For ZnCdSe2 (P-4m2), the pressure is varied until the lattice parameter c reaches 5.731 Å, within 0.010 Å. Each value comes from Stillinger-Weber in LAMMPS. Runs are restricted to 0, 2, 4 and 6 GPa, and no other settings can be requested.

A first run at 2 GPa yields 5.764 Å.

So far the result is too high. It is known that pressure usually shortens the lattice parameters, so 4 GPa is the next setting to try. It gives 5.705 Å. Between 2 GPa and 4 GPa there is no further setting, and the target 5.731 Å lies between their results. Neither is within the tolerance. The closest result is 5.705 Å, from 4 GPa. Interpolating linearly, the target would be met at about 3.1 GPa.